For InAlN2 (Cm), we seek the biaxial strain in the (001) plane giving a mean nearest-neighbour distance of 1.9601 Å, with a tolerance of 0.0008 Å, from MACE-MPA-0 calculations carried out in MACE. Calculations are available only at -0.8, 0, +0.8 and +1.6 %.

A first run at 0 % returns 1.9655 Å.

It is known that stretching a crystal usually moves its atoms apart. As the result was too high, the search moved to −0.8 % and obtained 1.9604 Å. With this, the search for 1.9601 Å is complete after two runs.